We seek the strain along [100] under uniaxial stress at which the mean nearest-neighbour distance of Si2GeSn2 (Imm2) equals 2.504 Å to within 0.001 Å. The calculations use PET-OMAD-S as implemented in UPET. Runs are limited to -1.2, 0, +1.2 and +2.4 %, and no intermediate settings are available.

The first run, at 0 %, gives 2.498 Å. So far the value is too low. It is known that stretching a crystal usually moves its atoms apart. The search therefore moves to +1.2 %, which gives 2.504 Å. The result is within the tolerance of the target value, so no further runs are needed.